Screening crystals that contain oxygen for a target elastic constant C44

An elastic constant C44 of 26.01 GPa, with a tolerance of 0.60 GPa, is to be found among 8 crystals that contain oxygen. Each candidate is calculated separately with SevenNet-0 in SevenNet 0.13.0. From earlier calculations, formation energy is available for every candidate and is given in the table below.

| candidate | formation energy (eV/atom) |
|---|---|
| Sr2HfPbO6 (Fm-3m) | -2.5236 |
| ZnAgPO4 (I-4) | -1.6383 |
| Cd2SiGeO6 (R3) | -1.7295 |
| Cu5Pb2O6 (P-31m) | -0.6312 |
| K2O (P-3) | -0.9885 |
| MgZn2Cd3O6 (P3m1) | -1.4115 |
| ZrTi2NbO8 (I-4m2) | -2.8721 |
| YInO3 (R32) | -2.5586 |

Previous results on crystals that contain oxygen were used as a guide. For these, a higher formation energy has mostly been accompanied by a lower elastic constant C44.

Starting with YInO3, a value of 56.11 GPa is found. The value is too high. A candidate with a higher formation energy, Cu5Pb2O6 at -0.6312 eV/atom, was calculated next and yields 10.71 GPa. From a straight line through the two most recent results, a formation energy of about -1.2807 eV/atom is expected to meet the target. MgZn2Cd3O6, with -1.4115 eV/atom, is nearest among those left and yields 19.78 GPa. A straight line through the last two results puts the target at a formation energy of about -1.9475 eV/atom. Of the remaining candidates, Cd2SiGeO6 comes nearest (-1.7295 eV/atom), and it gives 26.12 GPa. With the target of 26.01 GPa matched within tolerance, the search ends at this crystal after four runs.